We search 15 crystals of four elements for a crystal with a formation energy of −2.52 eV/atom, accepting deviations up to 0.10 eV/atom. Each candidate is calculated separately with r2SCAN in the unnamed code.

The table below gives, for each candidate, the volume per atom obtained in earlier calculations.

| candidate | volume per atom (Å³) |
|---|---|
| LiPb2BiO6 (P4/mmm) | 14.7 |
| SrLuFe2O5 (P4/mmm) | 12.0 |
| ScNbSn2O6 (P4/mmm) | 13.3 |
| Sc4AlInN6 (C2/m) | 11.1 |
| YAl6InO12 (P1) | 10.8 |
| MgZnSeS (P3m1) | 22.8 |
| ScAl2GaSb4 (P4/mmm) | 24.3 |
| La2TiNiO6 (Fm-3m) | 11.9 |
| Ba2LiReO6 (Fm-3m) | 13.4 |
| LiTa2AgSe6 (R3) | 22.8 |
| Ba2ZrHfO6 (Fm-3m) | 14.7 |
| HfTiMo2O8 (P2/m) | 11.5 |
| Mg2ZnCdTe4 (Pm) | 32.8 |
| CoNi2RuSi8 (P2/m) | 13.3 |
| YSc4InN6 (C2) | 12.1 |

For crystals of four elements, earlier results indicate that a larger volume per atom mostly comes with a higher formation energy, so the next candidate is picked accordingly.

The first candidate is YSc4InN6, for which the formation energy comes out as −1.74 eV/atom. To bring the value down toward the target, a crystal with a smaller volume per atom is chosen next: YAl6InO12, at 10.8 Å³, which gives −3.09 eV/atom. The result is below the target, so we continue with SrLuFe2O5, a candidate with a larger volume per atom (12.0 Å³), and obtain −2.48 eV/atom. With this value inside the tolerance, the crystal sought has been found, and the search ends after three runs.